To find the strain along [100] under uniaxial stress that brings the volume per atom of Ga2O3 (C2/m) to 11.030 Å³ within 0.008 Å³, runs with MACE-MPA-0 in MACE 0.3.16 are made at several settings. Runs could be performed at 0, +1.2, +2.4 and +3.6 % and at no other settings.

To begin with, a run at 0 % gives 10.929 Å³. Here the value was too low, and stretching a crystal usually gives it more volume. The next setting chosen on that basis was +2.4 %, giving 11.034 Å³. That result is within the tolerance, and no further runs were needed. Interpolating between the runs places the exact value of 11.030 Å³ at about +2.31 %.